## Tuning the mean nearest-neighbour distance of W4MoN5 (Cm) through the pressure

To find the pressure at which W4MoN5 (Cm) attains a mean nearest-neighbour distance of 2.1775 Å, within 0.0009 Å, we performed a series of revPBE calculations with SIESTA. Since runs are possible only at 0, 4, 8 and 12 GPa, the answer is restricted to these values.

An initial calculation at 8 GPa yields 2.1714 Å.

It is known that pressure usually brings the atoms closer together. As the current result was too low, this pointed to 4 GPa as the next setting, and the run there gave 2.1773 Å.

This value lies within the tolerance, so the search was complete after two runs.